Using VASP 6.6.1 at the PBEsol level, we searched for the strain along [001] under uniaxial stress giving AgTe2Se (I4/mmm) a volume per atom of 24.713 Å³, within 0.020 Å³. The settings open to us are limited to -4.5, -3, -1.5 and 0 %.

The first run, at 0 %, gives 24.867 Å³. Stretching a crystal usually gives it more volume, as is well established. With the value too high, the search moves to -3 % and obtains 24.609 Å³.

From the last two runs, a linear estimate gives roughly -1.8 %. The run at -1.5 %, the closest available, yields 24.699 Å³. That meets the tolerance, and the search finishes after three runs.